Finding the strain along [100] under uniaxial stress that gives HfCd2Cu4SnS8 (Amm2) a set minimum direct gap

The task: find the strain along [100] under uniaxial stress that gives HfCd2Cu4SnS8 (Amm2) a minimum direct gap of 0.670 eV, within 0.005 eV. We calculate with r2SCAN in VASP 6.6.1. Our data set gives results at -1.6, -0.8, 0, +0.8 and +1.6 % only.

We begin with 0 %. This gives 0.727 eV. This is above the target. We do not yet know the direction, so a second run at -0.8 % follows. It yields 0.752 eV. A straight line through the last two runs reaches the target at about +1.82 %. The nearest available setting is +1.6 %. It gives 0.670 eV. This meets the target of 0.670 eV. The search ends.

Each run from the steps above has one row in the table. The rows follow the order of the runs.

| strain (%) | minimum direct gap (eV) |
|---|---|
| 0 | 0.727 |
| -0.8 | 0.752 |
| 1.6 | 0.670 |